Among 15 crystals that contain cobalt, we seek one whose maximum zone-centre phonon frequency without LO shift is 165 cm⁻¹ within 10 cm⁻¹, calculating candidates one by one with MACE-MPA-0 in MACE 0.3.16. The candidates, together with their mean atomic mass, already known, are set out below.

```
candidate            mean atomic mass (u)
Al3Co3Ni2 (P4mm)                       47
CoCu2Pt (Cmmm)                         95
CoPtSi2 (Pmn2_1)                       78
CrCoCuPb (F-43m)                       95
Ti3Co3SiGe2 (P-62m)                    55
Fe7Co (P2/m)                           56
FeCo3Cu3W (P-4m2)                      76
ZrCoSi2 (Pmn2_1)                       52
La2CoCuSb4 (P-4m2)                    111
Co4GeSn (P-6m2)                        71
CoRu2Mo (P-6m2)                        89
Co4NiRu5 (P4/mmm)                      80
LiCo6B4 (P-6m2)                        37
Co2Cu (CdI2 type)                      60
Co3W3SiGe2 (P-6)                      100
```

Among crystals that contain cobalt, a higher mean atomic mass has generally gone together with a lower maximum zone-centre phonon frequency without LO shift in earlier results. The search makes use of this. For Al3Co3Ni2, the first crystal calculated, the maximum zone-centre phonon frequency without LO shift is 360 cm⁻¹. This is too high, so a crystal with a higher mean atomic mass is taken next: CoRu2Mo, whose mean atomic mass is 89 u. It gives 200 cm⁻¹. Of the candidates not yet calculated, Co3W3SiGe2, with a mean atomic mass of 100 u, lies nearest to the linear estimate of 98 u. It gives 396 cm⁻¹. Contrary to the rule of thumb, Co3W3SiGe2 has moved away from the target, and so the mean atomic mass cannot be the only factor. We carry on with the remaining candidates. As the result exceeds the target, the next candidate should have a higher mean atomic mass. La2CoCuSb4, with 111 u, yields 166 cm⁻¹. The result agrees with the target of 165 cm⁻¹ to within the tolerance, so this crystal is the one required.